**Finding the strain along [1-100] under uniaxial stress that gives HfAl (WC type) the wanted transverse strain**

To find the strain along [1-100] under uniaxial stress that gives HfAl (WC type) a transverse strain of -0.31 % (within 0.07 %), I ran VASP 6.6.1 with PBE at several settings. The calculations can only be done at -2, -1, +1 and +2 %, so those are the values to pick from.

I began with a run at +2 %. It came out at -0.66 %. The value so far is too low. We know that a crystal that is stretched in one direction usually shrinks across it. So I tried -1 % next. It gives 0.39 %. Drawing a straight line through the last two points gives about +1.0 %. The closest I could run was +1 %, which gave -0.34 %. This lies within the tolerance of the target. The search took three runs.